Selection from crystals of space group P-6m2 for a given Fermi velocity

Search among 10 crystals of space group P-6m2 for a Fermi velocity of 2.823 ×10⁵ m/s within 0.200 ×10⁵ m/s, calculating one candidate at a time with LDA in GPAW. Structures were relaxed beforehand with PBE.

Each candidate with its known mean atomic mass:

```
candidate	mean atomic mass (u)
Mn2TeSe	79.11
TiBeB	22.56
VMoN2	43.73
TaPbSe2	136.52
Co2NiCu	60.03
AgAu2Pd	152.06
TaNbP2	83.95
Co2CuRu	70.62
TiMoN2	42.96
GaIr2Sb	143.98
```

Earlier results for crystals of space group P-6m2 show that those with a higher mean atomic mass mostly have a higher Fermi velocity. This guides the choice. Start with Co2CuRu. Its Fermi velocity is 3.173 ×10⁵ m/s. To bring the result down, Co2NiCu was tried, having a lower mean atomic mass of 60.03 u. It gives 2.963 ×10⁵ m/s. This is the crystal sought, found after two runs.